### Choosing a crystal with a set density from a group of crystals of space group R3

The question was which of 10 crystals of space group R3 would reach a density of 6.006 g/cm³, to within 0.200 g/cm³. To answer it, the density was calculated for one candidate after another with PBE, using VASP 6.6.1. The table below gives the mean atomic mass of every candidate, which was known before the search.

```
candidate,mean atomic mass (u)
Be4InAu3,92.72
InFe3O6,37.83
ZrFe2PbO6,50.61
CoNi3Sn4,88.73
MgBe4Au3,81.41
Al3Co4Si,43.10
Ru4Ge3Pb,103.67
CsInPb2F6,77.61
Li2TaOsO6,48.11
Al3FeO6,23.28
```

Among crystals of space group R3, a higher mean atomic mass had mostly come with a higher density in earlier results, so this trend was followed when picking candidates. The first calculation was for CoNi3Sn4, and the result was 8.987 g/cm³. Since the result was above the target, I moved to a lower mean atomic mass and took ZrFe2PbO6 (50.61 u). This gave 6.840 g/cm³. A straight line through the last two results put the target at a mean atomic mass of about 35.80 u. Of the remaining candidates, InFe3O6 came closest, with 37.83 u, and it gave 5.759 g/cm³. From a straight line through the last two results, the target corresponded to a mean atomic mass of about 40.75 u. Among the candidates left, Al3Co4Si was nearest at 43.10 u. Its result was 6.065 g/cm³. This crystal was therefore the one sought, found after four runs.